**Crystals of space group R-3m screened for a target density of states near the Fermi level**

Among 14 crystals of space group R-3m, one is sought with a density of states near the Fermi level of 0.23 states/eV per atom, within 0.02 states/eV per atom. Since each density of states near the Fermi level must be calculated with PBE in SIESTA, the candidates are taken one by one. The crystal structures had been relaxed with PBEsol before these calculations.

Each candidate's mean atomic mass is available beforehand and is shown in the table.

| candidate | mean atomic mass (u) |
|---|---|
| HfNiSi4 | 58.25 |
| ZrNb4N5 | 53.29 |
| GeP3 | 41.39 |
| ZrAlN2 | 36.55 |
| Li4InAgSn2 | 60.98 |
| Cu3Au | 96.90 |
| CoNiRu2Ge4 | 76.29 |
| TiNiSi4 | 36.48 |
| Nb2CN | 52.96 |
| CdNiHg2Pb2 | 164.45 |
| Na2Li4InSb | 38.79 |
| ZrNiSi4 | 43.71 |
| MnAl2Pt4Ir | 135.18 |
| Y2C | 63.27 |

In earlier results for crystals of space group R-3m, the mean atomic mass and the density of states near the Fermi level mostly rise together: a higher mean atomic mass goes with a higher density of states near the Fermi level. This is used to select the next candidate.

The search opens with Li4InAgSn2. Its density of states near the Fermi level is 0.32 states/eV per atom. The result exceeds the target. The next candidate therefore has a lower mean atomic mass: ZrNiSi4 (43.71 u), which gives 0.27 states/eV per atom. Since the value lies above the target, ZrAlN2 follows, with its lower mean atomic mass of 36.55 u. It yields 0.24 states/eV per atom. This agrees with the target of 0.23 states/eV per atom within the tolerance, which identifies the crystal sought after three runs.